Which of 11 crystals of space group Pnma has a formation energy of -1.0041 eV/atom, within 0.0800 eV/atom? The formation energy is calculated for one candidate at a time with LDA in SIESTA 5.4.2.

The following table gives the mean atomic mass, which is known for all candidates.

| candidate | mean atomic mass (u) |
|---|---|
| LiFePO4 | 22.5 |
| ZnSeO3 | 38.5 |
| Li3PO4 | 14.5 |
| PtSi | 111.6 |
| CdTiO3 | 41.7 |
| MgGeO3 | 29.0 |
| ZnAgF3 | 46.0 |
| LiFeAsO4 | 28.8 |
| CoSi | 43.5 |
| LiFeNO4 | 20.1 |
| TaFeP | 89.3 |

The choice of the next candidate follows a tendency seen in earlier results for crystals of space group Pnma, where a higher mean atomic mass mostly goes with a higher formation energy.

1. For LiFeAsO4, the first candidate, the formation energy comes out as -1.6457 eV/atom.
2. Because this is too low, the search moves to ZnAgF3, a crystal with a higher mean atomic mass of 46.0 u. Its result is -1.9676 eV/atom.
3. The calculation for ZnAgF3 does not follow the rule of thumb, since the result moves away from the target. Other factors besides the mean atomic mass matter, so we continue. With the result below the target, we continue with TaFeP, whose mean atomic mass is higher at 89.3 u. It gives -1.0233 eV/atom.

No further crystals need to be examined, since this one meets the target within the tolerance.